This page records a search for the strain along the line at right angles to a shortest lattice vector under uniaxial stress at which the film height of ZrPtSe2S2 (single layer) comes to 3.20 Å, with a tolerance of 0.01 Å. All runs use GFN1-xTB in tblite 0.8.0. Only the settings 0, +0.75, +1.5 and +3 % are available for runs.

At 0 %, the first value obtained is 3.27 Å. The first setting tried sits at the edge of the range, and the result was too high. Only settings on one side are left to try. +0.75 % comes next and yields 3.23 Å. A linear estimate from the last two runs gives about +1.31 %. The nearest setting we can use is +1.5 %, and it yields 3.20 Å. That is within the tolerance, and the search is complete.

Here is the full list of runs from this section, in the order they were run.

```
strain (%)  height (Å)
0                 3.27
0.75              3.23
1.5               3.20
```